Sb2Te2Se (R-3m): finding the strain along [11-20] under uniaxial stress that gives a chosen volume per atom

This section determines the strain along [11-20] under uniaxial stress at which Sb2Te2Se (R-3m) attains a volume per atom of 30.897 Å³, with a tolerance of 0.010 Å³. All runs use rev-vdW-DF2 in VASP. The available runs are limited to 0, +0.75, +1.5 and +2.25 %.

The first run, at 0 %, gives 30.822 Å³. At this stage the value is too low. Because stretching a crystal usually gives it more volume, the search moves to +0.75 %. The result is 30.897 Å³. This lies within the tolerance. The search ends here.